### Reaching a set lattice parameter a in CaS (rock salt) by changing the share of S replaced by O

Target: a lattice parameter a of 4.778 Å for CaS (rock salt), with a tolerance of 0.040 Å. We vary the share of S replaced by O and calculate each case with PET-OMAD-S in UPET. Any run has to use one of 0, 25, 50, 75 and 100 %. Settings in between are not available.

We start at 50 % and get 5.281 Å. Too high, and with a single point the direction is unclear. A second run at 100 % gives 4.766 Å. That is within the tolerance, so the search stops here.